We want to know the pressure for which the lattice parameter a of GaAs (zinc blende) comes to 5.7337 Å within 0.0030 Å. Calculations with GFN1-xTB, carried out in tblite 0.8.0, will tell us. The set of possible settings is fixed: runs can be made at 0, 0.5, 1, 1.5 and 2 GPa, but not at any other value.

Our first run is at 1 GPa, and it comes out at 5.7408 Å. Our current result is too high, and we know that pressure usually shortens the lattice parameters. This tells us which side of the range to search, and the next run, with 2 GPa, gives 5.7098 Å.

Because the target falls between the results for 1 GPa and 2 GPa, we move to 1.5 GPa, between these two settings, and get 5.7244 Å. No available setting meets the target of 5.7337 Å. It lies between the results for the neighbouring settings 1 GPa and 1.5 GPa, yet both miss it by more than the tolerance allows. Of these, 1 GPa comes closest with 5.7408 Å, while linear interpolation between them places the target at roughly 1.22 GPa.